We searched 12 crystals that contain gallium for one with a mean nearest-neighbour distance of 2.60 Å, within 0.03 Å, calculating the mean nearest-neighbour distance of each candidate in turn with PBEsol in VASP 6.6.1.

For all candidates, the mean atomic mass was available in advance, as listed in the following table.

```
candidate      structure  mean atomic mass (u)
GaInN2              Pmmn                    53
Ga7SbAs2P4            Cm                    63
Al2Ga4P3N3          P3m1                    39
GaSb               I-4m2                    96
Ga8AgAu             C222                    86
AlGa5P6             P31m                    47
NbGaS4              R-3m                    48
NaGaO2          P6_3/mmc                    31
Ga2In2Sb3P           R3m                    96
Sc3GaCu4O8         P-3m1                    37
AlGa2InSb2AsP         Cm                    79
Al3GaO6               R3                    25
```

For crystals that contain gallium, earlier results had shown that the mean atomic mass and the mean nearest-neighbour distance mostly rose together, with a higher mean atomic mass giving a larger mean nearest-neighbour distance. We relied on this when choosing.

The calculation for the first candidate, NaGaO2, gave 2.04 Å.

Because the last result was too low, Ga8AgAu, with a higher mean atomic mass of 86 u, was calculated next and gave 2.61 Å.

This was the crystal in question, found after two runs.